To find the pressure at which Mg2SiO4 (I4/mmm) has a band gap of 3.837 eV (within 0.020 eV), calculations were run with PBE+D3(BJ) using VASP. The settings covered by the runs are 0, 2.5, 5 and 10 GPa. No other settings can be checked with this data.

At 0 GPa, the first calculation gives 3.742 eV. The first run used a setting at one end of the available range, and its value came out too low. Only settings on one side of it remain, so the next run uses 2.5 GPa. It gives 3.847 eV.

Since this falls within the tolerance, the search is complete. Interpolated between the runs, the point where the value is exactly 3.837 eV lies at about 2.26 GPa.